Adjusting biaxial strain in the (0001) plane to reach a chosen density of states near the Fermi level in Ta2NbO6 (P-3m1)

This workflow looks for the biaxial strain in the (0001) plane that brings the density of states near the Fermi level of Ta2NbO6 (P-3m1) to 0.542 states/eV per atom, allowing a deviation of 0.020 states/eV per atom, and answers the question with PBE calculations in GPAW. Calculations are limited to a fixed set of settings, namely -2.4, -1.2, 0, +1.2 and +2.4 %.

At −1.2 %, the starting point, the result is 0.709 states/eV per atom. As the result is too high and the direction of change is not yet known, the workflow tries −2.4 % next and obtains 1.047 states/eV per atom. The previous step went in the wrong direction, so the workflow turns to 0 %, on the opposite side, where it obtains 0.549 states/eV per atom. Since the result falls inside the tolerance, the search is complete after three runs.

For reference, the runs described so far are listed below in the order in which they were performed.

| strain (%) | DOS within 0.2 eV of the Fermi level (states/eV per atom) |
|---|---|
| −1.2 | 0.709 |
| −2.4 | 1.047 |
| 0 | 0.549 |